We looked for a crystal among 15 point defects in crystals that contain oxygen whose change in volume per atom is 1.12 %, with a tolerance of 0.20 %. Each candidate was calculated in turn with PBE in VASP 6.6.1.

From earlier calculations we already know the distance to the site's neighbours for every candidate. These values are shown here:

| candidate | crystal structure | defect | mean distance to neighbours (Å) |
|---|---|---|---|
| Zr3GeO8 | I-42m | Nb-doped, cell of 24 atoms | 1.98 |
| Cd2SnO4 | Imma | Sb-doped, cell of 28 atoms | 2.20 |
| WSiGe2O8 | Immm | 12.5% N | 1.89 |
| BaZrO3 | I4/mcm | 16.7% Cl | 2.60 |
| LiNbO3 | R3c | Mn-doped, cell of 40 atoms | 2.19 |
| GeO2 | P4_2/mnm | Si-doped, cell of 24 atoms | 1.83 |
| ZnCdO2 | P3m1 | In-doped, cell of 36 atoms | 2.10 |
| ScAlGa2O6 | R3 | Hg-doped, cell of 40 atoms | 2.30 |
| YFe3B4O12 | R32 | 8.33% N | 1.46 |
| GeSnO4 | Cmmm | H-doped, cell of 24 atoms | 2.07 |
| Zn2SnO4 | Imma | W-doped, cell of 28 atoms | 2.01 |
| SrTi2PbO6 | I4mm | Hf-doped, cell of 30 atoms | 2.04 |
| TaAlPb2O6 | P4/mmm | Nb-doped, cell of 40 atoms | 1.99 |
| NaTi2O3 | P-3m1 | 8.33% F | 2.32 |
| GaAgO2 | P6_3/mmc | 25% N | 2.05 |

Among point defects in crystals that contain oxygen, earlier results show that a larger change in volume per atom is mostly found where the distance to the site's neighbours is larger. This guided our choice.

1. We started with YFe3B4O12 with 8.33% N, which gives -0.90 %.
2. This is too low, so next we tried a crystal with a larger distance to the site's neighbours: Si-doped GeO2, whose distance to the site's neighbours is 1.83 Å. It gives -2.28 %.
3. Against our rule of thumb, Si-doped GeO2 ends up further from the target. This shows that the distance to the site's neighbours is not the only thing that counts, so we continued the search. Since the result is too low, In-doped ZnCdO2 is chosen next for its larger distance to the site's neighbours of 2.10 Å, and it gives 0.11 %.
4. Drawing a straight line through the two latest results, we expect the target near a distance to the site's neighbours of 2.21 Å. The closest remaining candidate is Sb-doped Cd2SnO4 at 2.20 Å, which gives 2.06 %.
5. From a straight line through the last two results, the target lies at a distance to the site's neighbours of about 2.15 Å. The nearest candidate left is Mn-doped LiNbO3, with 2.19 Å, giving 1.05 %.

Since this is within the tolerance of the target, we can stop here.